**Search for a target shear modulus among crystals that contain tellurium**

Calculations with PET-OMAD-S in UPET 0.3.1 are used to identify, among 9 crystals that contain tellurium, a crystal with a shear modulus of 24.1 GPa, within 0.7 GPa. Candidates are taken one at a time. The table below lists the volume per atom of each candidate as obtained in earlier calculations.

```
candidate         volume per atom (Å³)
Ge3Te2S (P-3m1)                   23.4
ZnCdTe2 (R3m)                     31.1
Pt2RhTe6 (C2/m)                   24.1
Hg5Te2Se3 (R3m)                   31.1
ZnCd3Te4 (P-43m)                  32.6
ZnCd4HgTe6 (Pm)                   33.2
TeO2 (P4_32_12)                   14.5
CdTe (wurtzite)                   34.3
GaIn2Te3 (P-3m1)                  27.5
```

For crystals that contain tellurium, a larger volume per atom has in earlier results usually been accompanied by a lower shear modulus. The next candidate was selected accordingly.

For the first candidate, ZnCd3Te4, the shear modulus comes out as 16.1 GPa.

The result lies below the target, so Pt2RhTe6, whose volume per atom is smaller at 24.1 Å³, is calculated next. It yields 23.7 GPa.

As the result lies within the tolerance, the search ended with this crystal.